Tuning the lattice parameter b of Sc2SiGeO7 (Cm) by share of O replaced by N

The aim is to find the share of O replaced by N that brings the lattice parameter b of Sc2SiGeO7 (Cm) to 8.627 Å, within 0.004 Å. Each run is a PBEsol calculation in Quantum ESPRESSO 7.5. For reference, the available settings are 0, 4.76, 7.14 and 14.29 %, and no others.

We begin at 4.76 %, which gives 8.618 Å. This is too low. One run does not show which way to go, so a second run is made at 14.29 %. It gives 8.672 Å. A straight line through the last two runs reaches the target at about 6.3 %. The nearest available setting is 7.14 %, which gives 8.628 Å. The value is now close enough to 8.627 Å, and the search ends after three runs.